Setting the mean nearest-neighbour distance of PdTe2 (CdI2 type) by varying the strain along [11-20] under uniaxial stress

Which strain along [11-20] under uniaxial stress gives PdTe2 (CdI2 type) a mean nearest-neighbour distance of 2.6913 Å, within 0.0005 Å? We address this with PBEsol calculations in the unnamed code. Calculations are available only at -4.5, -3, -1.5 and 0 %.

At -4.5 %, the first calculation yields 2.6868 Å. The result to date is too low. The next step follows from the fact that stretching a crystal usually moves its atoms apart. Setting -1.5 % gives 2.6923 Å. The values at -4.5 % and -1.5 % lie on either side of the target. A run at -3 % in between yields 2.6911 Å. It matches 2.6913 Å within the tolerance. The search ends after three runs.